We look for the share of Ti replaced by Hf that gives Ti2SiGe (Pmmm) a mean nearest-neighbour distance of 2.633 Å, to within 0.004 Å. Each run is a PET-OMat-S calculation in UPET. For this search, the available settings are 0, 25, 50, 75 and 100 %. Values in between cannot be calculated.

The search begins at 25 %, with a result of 2.657 Å. Above target. To learn which way to move, a second run is made at 0 %. It gives 2.634 Å. This is within the tolerance. The search ends.